## Adjusting strain along [0001] under uniaxial stress to reach a target volume per atom for ZnO (wurtzite)

Question: at which strain along [0001] under uniaxial stress does the volume per atom of ZnO (wurtzite) reach 11.91 Å³, within 0.01 Å³? Answered with PBEsol calculations in GPAW 26.7.0. The available settings are -1.5, 0, +1.5 and +3 %, and no runs can be made at other values.

First run at -1.5 %: 11.74 Å³. Current value: too low. It is known that stretching a crystal usually gives it more volume. This points to +1.5 % as the next setting, and it gives 11.86 Å³. On a straight line through the last two runs, the target falls at about +2.8 %. The run at +3 %, closest to that, gives 11.92 Å³. That is near enough to 11.91 Å³, so the search ends after three runs.

The runs described so far, in the order they were made:

```
strain (%)  volume per atom (Å³)
-1.5                       11.74
1.5                        11.86
3                          11.92
```